For ZnO (wurtzite), we look for the biaxial strain in the (10-10) plane that gives a density of 5.61 g/cm³ (within 0.01 g/cm³). Calculations with r2SCAN in VASP will tell us. Runs are possible at -0.8, 0, +0.8 and +1.6 %, and at no other setting.

The first run is at 0 %. It gives 5.69 g/cm³. We are too high at the moment. Recall that stretching a crystal usually lowers its density. This points us to +0.8 %, which gives 5.65 g/cm³. A linear estimate gives about +1.60 %. We pick +1.6 %, the closest available setting. The run gives 5.61 g/cm³. This is within the tolerance, and the search ends. In total we made three runs.